For FeNiB (Ima2), the pressure is varied until the density reaches 8.226 g/cm³ within 0.020 g/cm³, with each run calculated by PBEsol in GPAW 26.7.0. The choice is limited to 0, 4, 8 and 16 GPa, because runs were possible only at these settings.

We start at 0 GPa, which gives 7.979 g/cm³.

Up to this point the value was too low. It is known that pressure raises the density, so the search moved to 4 GPa and obtained 8.100 g/cm³.

The last two runs give a linear estimate of about 8.2 GPa. The nearest setting to this is 8 GPa, where the result is 8.215 g/cm³.

The result lies close enough to 8.226 g/cm³ to count as a match, and the search stopped here.